Finding a target longitudinal speed of sound among crystals of three elements

The goal here is to find, among 12 crystals of three elements, one with a longitudinal speed of sound of 3.896 km/s, within 0.100 km/s. Candidates were calculated one after another with MACE-MPA-0 in MACE. Below, each candidate is listed with its mean nearest-neighbour distance as found in earlier calculations.

```
candidate  structure  mean nearest-neighbour distance (Å)
PbBiO2      P6_3/mmc                                2.336
GaIn5N6         Pmm2                                2.112
YWO4            Cmmm                                2.038
MnCdTe2        P-4m2                                2.801
AlCo2Ni        P-6m2                                2.481
Lu3MgO         Pm-3m                                2.574
SnSiO4         F-43m                                1.671
HfVN2           Pmmn                                2.151
Ni2PdPt       P4/mmm                                2.630
NaNbO3           R3c                                2.015
Si4Ge3Sn3       Imm2                                2.492
Nb4WSi        P4/mcc                                2.644
```

Within crystals of three elements, the mean nearest-neighbour distance and the longitudinal speed of sound have mostly moved in opposite directions in earlier results: a larger mean nearest-neighbour distance, a lower longitudinal speed of sound. That helps decide where to look.

Starting with NaNbO3, the calculated longitudinal speed of sound is 5.907 km/s. Too high, so we looked for a larger mean nearest-neighbour distance. The choice is Lu3MgO, whose mean nearest-neighbour distance is 2.574 Å, and the result is 3.866 km/s. That matches the target of 3.896 km/s, and the search ends with this crystal.